The aim is to find, among 13 crystals that contain platinum, one whose volume per atom equals 23.470 Å³ within 0.400 Å³. Candidates are calculated one at a time with SevenNet-l3i5, using SevenNet. The table below gives the known mean atomic mass for every candidate.

<table>
<tr><th>candidate</th><th>mean atomic mass (u)</th></tr>
<tr><td>MgPtSb (half-Heusler)</td><td>113.7</td></tr>
<tr><td>CoPt (P2/m)</td><td>127.0</td></tr>
<tr><td>AlPt (P2_13)</td><td>111.0</td></tr>
<tr><td>Fe3Ni2Pt (Cmmm)</td><td>80.0</td></tr>
<tr><td>PtBi (NiAs type)</td><td>202.0</td></tr>
<tr><td>CdFePtPb (P4mm)</td><td>142.6</td></tr>
<tr><td>Pd3PtSiGe3 (Pm)</td><td>95.0</td></tr>
<tr><td>Co2CuPt (P2/m)</td><td>94.1</td></tr>
<tr><td>Fe8Co7Pt (P4/mmm)</td><td>65.9</td></tr>
<tr><td>VPt2 (Immm)</td><td>147.0</td></tr>
<tr><td>CuPt (NiAs type)</td><td>129.3</td></tr>
<tr><td>PtRu9 (P-6m2)</td><td>110.5</td></tr>
<tr><td>MnCoPd3Pt3 (Pmm2)</td><td>127.3</td></tr>
</table>

For crystals that contain platinum, earlier results indicate that the volume per atom is mostly larger where the mean atomic mass is higher. This trend guides the search.

1. We start with Pd3PtSiGe3, which gives 16.373 Å³.
2. This is below the target, so a crystal with a higher mean atomic mass is next: CdFePtPb, with 142.6 u. It gives 18.278 Å³.
3. The value is too low. We therefore turn to PtBi, whose mean atomic mass is higher at 202.0 u, and obtain 23.663 Å³.

This crystal is therefore the one sought, found after three runs.